For CdS (zinc blende), the thickness of a film with (110) faces giving a minimum direct gap of 3.329 eV within 0.040 eV is located with GLLB-SC calculations in GPAW 26.7.0. All structures had been relaxed with PBEsol before the values were calculated. Calculations can be carried out only at 4.2, 6.2, 8.3 and 10.4 Å.

Starting at 4.2 Å, the result is 3.799 eV. A result above the target was obtained at the very first setting, which lay at one end of the range. Only one direction was therefore left open, and 8.3 Å was run next, giving 3.181 eV. As the target is bracketed by 4.2 Å and 8.3 Å, the intermediate setting 6.2 Å is taken. It gives 3.325 eV. The search ends at 6.2 Å, where 3.325 eV is obtained, meeting the target of 3.329 eV after three runs.